This search uses PET-OMAD-S in UPET 0.3.1 to find the share of K replaced by Li at which KI (rock salt) reaches a bulk modulus of 13.6 GPa within 0.5 GPa. Runs were not possible at arbitrary settings. We could use 0, 25, 75 and 100 % and no others.

Our first calculation is at 0 %. The result is 12.2 GPa. With the starting setting at one extreme and its result too low, the remaining options all lay in one direction. Following that direction, 75 % was run next and gave 18.1 GPa.

From a linear estimate based on the last two runs, about 18 % should reach the target. The closest setting available is 25 %, giving 13.6 GPa. The value is within the tolerance, which completes the search after three runs.